Using PET-OMAD-S in UPET, we search for the pressure at which the maximum zone-centre phonon frequency without LO shift of AlRu (CsCl type) comes to 324.15 cm⁻¹, allowing a deviation of 1.00 cm⁻¹. We can run the calculation only at 0, 2.5, 5 and 10 GPa.

We begin at 0 GPa and obtain 316.64 cm⁻¹.

The search begins at one end of the available settings. The result lies below the target, which points the search inward. The run with 2.5 GPa follows and gives 324.40 cm⁻¹.

The result is close enough to the target of 324.15 cm⁻¹, so no further run is needed.